Which of these 13 crystals of space group P4mm has a maximum zone-centre phonon frequency without LO shift of 745.8 cm⁻¹, within 20.0 cm⁻¹? I calculated the maximum zone-centre phonon frequency without LO shift with PET-OMat-S in UPET, one candidate at a time. I collected the mean nearest-neighbour distance of the candidates from earlier calculations in this table:

```
candidate   mean nearest-neighbour distance (Å)
V2CdC2                                    2.039
Fe2Co3Ag3                                 2.541
Co3Cu3Pt2                                 2.549
TaAlCoPt                                  2.558
NiPd3PtSi5                                2.593
AlNiCuW                                   2.527
TiTaRhRu                                  2.666
MoBiN3                                    1.976
ScAlInN3                                  2.147
CoNi2RuSi8                                2.341
Nb2Cr2CN                                  2.041
TaNbRu2                                   2.711
TiGaNiRu                                  2.582
```

The choice follows a trend seen earlier among crystals of space group P4mm, where a larger mean nearest-neighbour distance mostly goes with a lower maximum zone-centre phonon frequency without LO shift.

First candidate: MoBiN3, with 915.2 cm⁻¹. Too high. I moved to ScAlInN3, whose mean nearest-neighbour distance is larger at 2.147 Å, and got 746.3 cm⁻¹. This crystal is the match, and the search is finished after two runs.